**Selection among crystals that contain scandium of a crystal with a prescribed formation energy**

The following question is considered: which of 13 crystals that contain scandium has a formation energy of −3.764 eV/atom, within 0.100 eV/atom? The formation energy is obtained with r2SCAN in the unnamed code, one candidate after another. For each candidate, the mean nearest-neighbour distance has already been calculated. The values are given below.

```
candidate      structure  mean nearest-neighbour distance (Å)
MgSc2GeO6         P2_1/c                                1.937
BaSc2HfO6            R32                                2.057
ScTa3Re2            Imm2                                2.787
LuY2ScO6              Cm                                2.133
YScSi2O7            C2/m                                1.724
ScPS2               C2/c                                2.272
ScAlIn2N4          P-42m                                2.002
ScAlCuAgS4           I-4                                2.329
ScHfTiCuO6            R3                                1.975
Sc2GeTe             R-3m                                2.800
YSc3Al4In4N12       P3m1                                2.175
Sc2AlBiO6          P-6m2                                2.035
ScTaNb2Re2          Imm2                                2.791
```

The choice is guided by a trend seen in earlier results for crystals that contain scandium: among them, a larger mean nearest-neighbour distance mostly goes with a higher formation energy. The calculation is first performed for Sc2GeTe, yielding a formation energy of −1.203 eV/atom. This result is too high, so a crystal with a smaller mean nearest-neighbour distance is taken next: LuY2ScO6, with a mean nearest-neighbour distance of 2.133 Å. It gives −3.748 eV/atom. The target of −3.764 eV/atom is met within the tolerance, and the search among the crystals ends here.